Which of 11 films with (10-10) faces has a net spin moment per atom of 0.29 μB, to within 0.07 μB? The net spin moment per atom is obtained candidate by candidate from PBEsol calculations in VASP. All structures had been relaxed with PBE prior to the calculations reported here. Earlier calculations give the density of states near the Fermi level of each candidate, as listed in the following table.

| candidate | crystal structure | film | DOS within 0.2 eV of the Fermi level (states/eV per atom) |
|---|---|---|---|
| CoRh(10-10) | R-3m | 6.1 Å | 1.62 |
| Ti4Ag(10-10) | – | 13 Å, Ag at the surface | 1.07 |
| Ta4V2C3(10-10) | – | 8 Å, V at the surface | 0.72 |
| Ti3ZnAg2Ge3(10-10) | – | 12 Å, Zn at the surface | 0.70 |
| Fe2Ni(10-10) | P-3m1 | 14.0 Å | 1.15 |
| FeNi(10-10) | R-3m | 5.8 Å | 1.18 |
| NbMnAs2(10-10) | P-3m1 | 12.4 Å | 0.73 |
| TiAgGe(10-10) | – | 12 Å, Ag at the surface | 0.83 |
| Ti3Ag2PdGe3(10-10) | – | 12 Å, Pd at the surface | 0.80 |
| FeSi(10-10) | NiAs type | 4.8 Å | 1.00 |
| Ti3TlAg2Ge3(10-10) | – | 12 Å, Tl at the surface | 0.91 |

Earlier calculations on films with (10-10) faces indicate that density of states near the Fermi level and net spin moment per atom mostly rise together: a higher density of states near the Fermi level usually accompanies a larger net spin moment per atom. The candidates are chosen accordingly.

Ti3TlAg2Ge3(10-10) is taken first and gives 0.00 μB.

Since the result is too low, FeSi(10-10) is chosen next for its higher density of states near the Fermi level (1.00 states/eV per atom). Its calculation yields 0.30 μB.

The result matches the target of 0.29 μB within the tolerance, so this is the crystal that was looked for.